The biaxial strain in the (0001) plane is to be found at which Al3Cu2 (P-3m1) has a density of 4.870 g/cm³, within 0.010 g/cm³. Calculations are done with PET-MAD-S 1.6 in UPET. Only the settings -2, -1, 0, +1 and +2 % can be used for runs.

The first run is made at 0 %. Result: 4.735 g/cm³. The value so far is too low. Since stretching a crystal usually lowers its density, −2 % was run next. It gave 4.876 g/cm³.

The target is reached within the tolerance, and the search is stopped. By interpolation, the exact target of 4.870 g/cm³ corresponds to about −1.91 %.